**Exercise: finding a wanted minimum direct gap among films with (010) faces**

We are given 9 films with (010) faces. We look for one whose minimum direct gap equals 3.76 eV to within 0.07 eV. Each candidate is calculated separately with r2SCAN in the unnamed plane-wave code. Before starting, we collect the mean nearest-neighbour distance of each candidate. These results come from earlier calculations and appear in the table below.

```
candidate          crystal structure                    film  mean nearest-neighbour distance (Å)
Ba2SrS3(010)                    Immm                   9.3 Å                               3.0805
In3Sb2As(010)                   Imm2                  20.7 Å                               2.7120
TaVO5(010)                    P2_1/m                   5.6 Å                               1.7598
AlGaO3(010)                       Cc                   5.6 Å                               1.7136
MgZnO2(010)                     C2/m                   7.5 Å                               2.0325
CdGeN2(010)                   Pna2_1                   3.4 Å                               1.8598
YSc3Al2In3N9(010)                  –  7 Å, Al at the surface                               2.1510
Al2Ga3InSb6(010)                  Cm                  13.1 Å                               2.6654
Ag2SiTe3(010)                 Cmc2_1                  11.4 Å                               2.5717
```

For films with (010) faces, earlier results link the mean nearest-neighbour distance to the minimum direct gap. A larger mean nearest-neighbour distance mostly comes with a smaller minimum direct gap. The search follows this trend. A first calculation for CdGeN2(010) yields a minimum direct gap of 1.84 eV. The result falls short of the target. The next candidate should have a smaller mean nearest-neighbour distance. We take AlGaO3(010), whose mean nearest-neighbour distance is 1.7136 Å, and obtain 3.77 eV. This is within the tolerance. So this crystal is the one we were looking for.